The question here is at which biaxial strain in the (0001) plane the band gap of Mo4Se7S (P3m1) reaches 0.895 eV, to within 0.030 eV. We answer it with HSE06@PBE calculations in GPAW 26.7.0. Keep in mind that a different method, r2SCAN+D3(BJ), was used to relax the crystal structures before these calculations were done. Keep in mind that the search is limited to the settings -2, -1, 0, +1 and +2 %, because runs can only be carried out at these.

At +2 %, the starting point, the calculation yields 0.722 eV.

We started at the edge of the range of settings. That result was too low, which left only the settings on one side as candidates. Of these, 0 % came next, with a result of 1.115 eV.

A straight line through the last two runs reaches the target at about +1.1 %. The nearest available setting is +1 %, which gives 0.909 eV.

The value is within the tolerance, which completes the search after three runs.